The question addressed here is at which biaxial strain in the (111) plane the density of Rb2ScAgBr6 (Fm-3m) comes to 3.892 g/cm³, allowing a deviation of 0.008 g/cm³. Calculations with PET-OMat-S, run in UPET, are used to answer it. Calculations in this data set can be run only at 0, +1.5, +3 and +4.5 %, and no intermediate settings are available.

At 0 %, the starting point, the calculation yields 3.950 g/cm³. The value so far was too high, and since stretching a crystal usually lowers its density, the search moved to +3 %, which gave 3.840 g/cm³.

According to a linear estimate based on the last two runs, the target is reached at about +1.6 %. The nearest available setting is +1.5 %, where the result is 3.893 g/cm³. This meets the target of 3.892 g/cm³ within the tolerance, and the search stopped after three runs in total.